Here we search 11 films with (11-20) faces for one whose surface energy comes to 2.1 J/m² within 0.1 J/m². Calculations with PET-OMat-S in UPET 0.3.1 are run for one candidate at a time.

Before starting, it helps to look at the mean nearest-neighbour distance of the candidates, which earlier calculations have already provided.

| candidate | crystal structure | film | mean nearest-neighbour distance (Å) |
|---|---|---|---|
| ZnCd3Se2S2(11-20) | R3m | 10.3 Å | 2.50 |
| ZnTe(11-20) | P6_422 | 7.1 Å | 2.62 |
| AlGaInSb3(11-20) | P3m1 | 8.9 Å | 2.71 |
| Ni2BiAs(11-20) | P-6m2 | 7.6 Å | 2.44 |
| TiInAs2(11-20) | P3m1 | 8.4 Å | 2.58 |
| MoSiC2(11-20) | R3m | 6.2 Å | 1.88 |
| Zr2CN(11-20) | R-3m | 8.2 Å | 2.20 |
| NiCu(11-20) | WC type | 8.6 Å | 2.42 |
| FeNi(11-20) | R-3m | 7.4 Å | 2.42 |
| Al2Ga2PdGe(11-20) | R3m | 6.4 Å | 2.56 |
| CsCrS2(11-20) | R-3m | 3.7 Å | 2.64 |

Our choice was guided by earlier results for films with (11-20) faces, which show that those with a larger mean nearest-neighbour distance mostly have a lower surface energy.

The first candidate is ZnTe(11-20), and its surface energy comes out as 0.2 J/m². The result is below the target. Following the rule of thumb, we turn to a smaller mean nearest-neighbour distance and try Zr2CN(11-20) (2.20 Å), which gives 2.7 J/m². We need to bring the value down, so the next crystal should have a larger mean nearest-neighbour distance. We pick NiCu(11-20) (2.42 Å) and get 2.1 J/m². This crystal is therefore the one we set out to find, with 2.1 J/m² as the target, and no further candidates needed checking.